Crystals of three elements screened for a wanted transverse speed of sound

The aim was to find, among 9 crystals of three elements, a crystal with a transverse speed of sound of 4.9 km/s within 0.1 km/s. Calculations used PBE in the unnamed plane-wave code, one candidate after another.

Earlier calculations give the mean nearest-neighbour distance of every candidate. These values are listed below.

| candidate | structure | mean nearest-neighbour distance (Å) |
|---|---|---|
| LuHO2 | Pmn2_1 | 1.473 |
| Sc2Si2O7 | C2/m | 1.723 |
| In2PN | P-4m2 | 2.326 |
| GaInN2 | Cm | 2.023 |
| ZnCuO2 | P3m1 | 1.974 |
| Ge4SeS7 | R3m | 2.447 |
| Sb2Te2S | P2_1/m | 2.773 |
| CaBe3O4 | I-42m | 1.750 |
| MgSiO3 | C2/m | 1.711 |

For crystals of three elements, earlier results show that the transverse speed of sound is mostly lower where the mean nearest-neighbour distance is larger. The search made use of this. We began with Ge4SeS7, which gives 2.8 km/s. The result falls short of the target. Sc2Si2O7, with its smaller mean nearest-neighbour distance of 1.723 Å, gives 4.7 km/s. A straight line through the last two results puts the target at a mean nearest-neighbour distance of about 1.647 Å. Of the remaining candidates, MgSiO3 comes nearest (1.711 Å). It gives 4.9 km/s. The result lies within the tolerance. This crystal is the one sought for a target of 4.9 km/s, found after three runs.